The task: among 12 crystals that contain tantalum, find one whose formation energy is -0.507 eV/atom, within 0.020 eV/atom. We run PET-OMat-S in UPET for one crystal at a time. We already know the mean nearest-neighbour distance of each candidate from earlier calculations:

\begin{tabular}{lr}
\hline
candidate & mean nearest-neighbour distance (Å) \\
\hline
Ta3Co3SiGe2 (P-6) & 2.442 \\
Ti3Ta2NbC6 (C2/m) & 2.194 \\
Ti3TaCo8 (R3m) & 2.478 \\
Ta3W2MoN6 (P3) & 2.062 \\
TaB (rock salt) & 2.299 \\
TaNb3N4 (Cmmm) & 2.200 \\
TaCr2WP4 (Amm2) & 2.383 \\
TiTa3C4 (Pmmm) & 2.211 \\
Ta5VC6 (C2/m) & 2.203 \\
TaNbSi4 (F222) & 2.566 \\
Ta2NbVN4 (Pmm2) & 2.188 \\
Ta2Nb2CN3 (P4/mmm) & 2.222 \\
\hline
\end{tabular}

Earlier results for crystals that contain tantalum show that those with a larger mean nearest-neighbour distance mostly have a higher formation energy. We use this to guide the choice.

We begin with Ti3TaCo8 and get -0.291 eV/atom. Too high. The next candidate should have a smaller mean nearest-neighbour distance. We choose TaCr2WP4, whose mean nearest-neighbour distance is 2.383 Å, and get -0.523 eV/atom. So the search ends here, after two runs. This is the crystal we wanted.